Aim: find the biaxial strain in the (0001) plane at which Hf3Al4C6 (R-3m) has a volume per atom of 11.88 Å³, within 0.02 Å³, using PET-OMat-S in UPET. Runs are possible only at -0.75, 0, +0.75 and +1.5 %.

A first run at 0 % yields 12.01 Å³.

The current result is too high. This points to −0.75 %, because stretching a crystal usually gives it more volume, and the run at −0.75 % gives 11.87 Å³.

That is close enough to the target of 11.88 Å³, and the search stops after two runs.

By interpolation between runs, the value 11.88 Å³ falls at about −0.696 %.